**The minimum direct gap of crystals of three elements: a search for a target value**

The question is this. Which of 13 crystals of three elements has a minimum direct gap of 4.31 eV, within 0.20 eV? The minimum direct gap is calculated for one candidate at a time, with HSEsol in VASP. The crystal structures had been relaxed beforehand with PBEsol. Each candidate is listed with its mean atomic mass, which is known beforehand.

| candidate | mean atomic mass (u) |
|---|---|
| Al2SbP (P3m1) | 51.67 |
| HgPbSe2 (P3m1) | 141.43 |
| NaFeSe2 (P4_12_12) | 59.19 |
| Y3ScO6 (P-3m1) | 40.77 |
| VBO4 (I-4) | 20.96 |
| SrSeO3 (P2_1/m) | 42.92 |
| Ga2InAs3 (P3m1) | 79.84 |
| BaMg2As2 (P-3m1) | 67.16 |
| Ta2Hg2O7 (Fd-3m) | 79.55 |
| ZnCdO2 (P-4m2) | 52.45 |
| Mg3Te2Se (P3m1) | 67.85 |
| CaTiO3 (cubic perovskite) | 27.19 |
| KZnAs (P6_3/mmc) | 59.80 |

We draw on earlier results for crystals of three elements. In these, a higher mean atomic mass usually comes with a smaller minimum direct gap. The search is guided accordingly. First, BaMg2As2 is calculated. Its minimum direct gap is 2.21 eV. Too low. We move to a lower mean atomic mass and select VBO4, with 20.96 u. There the value is 4.38 eV. With this result the target is met. The search ends here.